Share of Al replaced by Ga as a control on the mean nearest-neighbour distance of AlP (zinc blende)

Using PET-OMAD-S+D3(BJ) in UPET 0.3.1, we look for the share of Al replaced by Ga that brings the mean nearest-neighbour distance of AlP (zinc blende) to 2.349 Å, within 0.001 Å. The answer has to come from a fixed set of settings, because runs are possible only at 0, 25, 50, 75 and 100 %.

A first calculation at 100 % gives 2.333 Å. Our first choice is the setting at one end of the range, and the result is too low. Only one side is left to search. We continue with 50 %, which gives 2.340 Å.

The value approaches the target but does not reach it. At 25 %, further along, we get 2.344 Å. That brings us closer without reaching the target. We go further, to 0 %, which gives 2.349 Å. We are now within the tolerance, so no further run is needed. The search takes four runs in total.

The table below lists every run described above, in the order in which we made them.

```
share replaced (%)	mean nearest-neighbour distance (Å)
100	2.333
50	2.340
25	2.344
0	2.349
```